FeCo2 (C2/m): the biaxial strain in the (001) plane is sought at which the volume per atom equals 10.85 Å³ within 0.02 Å³. Runs use PBEsol in VASP. The available settings are limited to -1.5, 0, +1.5 and +3 %.

First run, at 0 %: 10.69 Å³. The result so far is too low, and stretching a crystal usually gives it more volume. This points to +1.5 %, which gives 10.82 Å³. Not far enough yet. Continuing in the same direction to +3 %: 10.91 Å³. The search ends without a match. Settings +1.5 % and +3 % are adjacent and bracket the target of 10.85 Å³. Neither result is within tolerance. Closest: +1.5 %, with 10.82 Å³. A straight line between them gives about +2.0 %.

The table gives every run in chronological order.

```
strain (%)	volume per atom (Å³)
0	10.69
1.5	10.82
3	10.91
```